GeSnSe2 (Pm): finding the shear strain between [001] and [010] for a given mean nearest-neighbour distance

Search for the shear strain between [001] and [010] that brings the mean nearest-neighbour distance of GeSnSe2 (Pm) to 2.6935 Å, within 0.0004 Å. The values are calculated with PET-OMAD-S in UPET. Runs can be made only at 0, +1.2, +2.4 and +3.6 %. Settings in between cannot be run.

At 0 %, the first run gives 2.6987 Å. The first run used a setting at one end of the range. Its result was too high. Only settings on one side remain. The next run uses +1.2 % and gives 2.6966 Å. The last step went the right way but not far enough. The next run is at +2.4 %, further on. It gives 2.6936 Å. This lies within the tolerance. The search ends.